The aim is a mean nearest-neighbour distance of 1.5211 Å for ZrHfC2O8 (I-4m2), within 0.0003 Å, and the setting to vary is the pressure. Each run is a PBEsol calculation in GPAW. Keep in mind that the only settings I am able to compute are 0, 1.5, 3 and 6 GPa.

The first run, at 0 GPa, gives 1.5221 Å. I have a value that is too high. Because pressure usually brings the atoms closer together, the next setting to try is 1.5 GPa, and it yields 1.5204 Å. The search stops here without success. The results for 0 GPa and 1.5 GPa enclose 1.5211 Å, but both fall outside the tolerance. Of the two, 1.5 GPa comes closest with 1.5204 Å. A linear estimate between them gives about 0.9 GPa.